The question is which biaxial strain in the (010) plane brings the mean nearest-neighbour distance of Sc7InN8 (C2/m) to 2.2328 Å, within 0.0010 Å. Each run uses PET-MAD-S 1.6 in UPET. The search is limited to runs at -1, -0.5, 0, +0.5 and +1 %.

A first calculation at -1 % yields 2.2174 Å. So far the result is too low, and stretching a crystal usually moves its atoms apart. The search therefore moves to 0 %: 2.2334 Å.

That is close enough to 2.2328 Å, within tolerance, so no further run is made. Interpolating between runs puts exactly 2.2328 Å at about -0.037 %.